Using PBE in VASP, we search for the biaxial strain in the (010) plane at which the density of CoMo2S4 (C2/m) comes to 5.97 g/cm³, allowing a deviation of 0.01 g/cm³. We can run the calculation only at -2.25, -1.5, -0.75 and 0 %.

We begin at 0 % and obtain 5.90 g/cm³. So far the value is too low. Given that stretching a crystal usually lowers its density, the search turns to −1.5 %, where the calculation yields 6.03 g/cm³. A straight line through the last two runs reaches the target at about −0.81 %. The nearest available setting is −0.75 %, and it gives 5.97 g/cm³. This lies within the tolerance, and the search ends after three runs.